This search looks for the biaxial strain in the (110) plane that gives KZnF3 (cubic perovskite) a volume per atom of 14.30 Å³, within 0.03 Å³. All runs use PET-OMat-S in UPET. Only a fixed set of settings is available for runs, namely -1.2, 0, +1.2 and +2.4 %.

Starting at 0 %, we get 14.10 Å³.

So far the result is too low. The physics helps here: stretching a crystal usually gives it more volume. Following that, we go to +2.4 %, which gives 14.49 Å³.

The last two runs, joined by a straight line, point to about +1.2 %. So we take +1.2 %, the closest available setting, which gives 14.29 Å³.

With that, the result is inside the tolerance and no further runs are needed.

For reference, this is the full list of runs, oldest first:

```
strain (%)  volume per atom (Å³)
0                          14.10
2.4                        14.49
1.2                        14.29
```